Which pressure gives CoNi2B3 (C2/m) a lattice parameter b of 2.8598 Å, within 0.0020 Å? To find out, we ran PBEsol calculations in VASP at several settings. The available settings for this search are 0, 1.5, 3 and 6 GPa, so the answer has to be taken from these alone.

The first run, at 0 GPa, gives 2.8778 Å. With the value too high, the choice of the next setting follows from the fact that pressure usually shortens the lattice parameters. Accordingly, 1.5 GPa is tried next, and it yields 2.8717 Å. Based on a linear estimate through the last two runs, the target should lie at about 4.4 GPa. At 3 GPa, the nearest available setting, the result is 2.8658 Å. The direction was right and the step too short. A run further on, at 6 GPa, gives 2.8544 Å. The target of 2.8598 Å lies between the results for 3 GPa and 6 GPa. These are neighbouring settings, and neither is within the tolerance, so the search stops without a match. Of the two, 6 GPa is closer, at 2.8544 Å. Drawing a straight line between the results, the target would be reached at about 4.6 GPa.